The question for this entry: which of 9 crystals that contain tellurium has a Debye temperature of 157 K, within 2 K? We calculate the Debye temperature with MACE-MPA-0 in MACE, one candidate at a time. Earlier calculations give the mean nearest-neighbour distance for each candidate, as listed below.

```
candidate      structure  mean nearest-neighbour distance (Å)
Zn4Cd2Te2SeS3         Cm                                2.484
Cd6TeSe3S2          P3m1                                2.656
Mn2InCuTe4         I-42m                                2.690
MgZn2CdTe4            Cm                                2.732
Mg4TeSe2S           P3m1                                2.593
Cd4Te2SeS            R3m                                2.714
Bi4TeSeO4           Cmmm                                2.554
GaInCdTe4           P222                                2.741
Pd2TeSe3            P2_1                                2.571
```

For crystals that contain tellurium, earlier results show a Debye temperature that is mostly lower where the mean nearest-neighbour distance is larger. We let this guide which candidate to try. We start with Mg4TeSe2S, which gives 249 K. The result is above the target. We move to a larger mean nearest-neighbour distance and pick GaInCdTe4 (2.741 Å), which gives 156 K. That is within the tolerance, so this is the crystal we were looking for.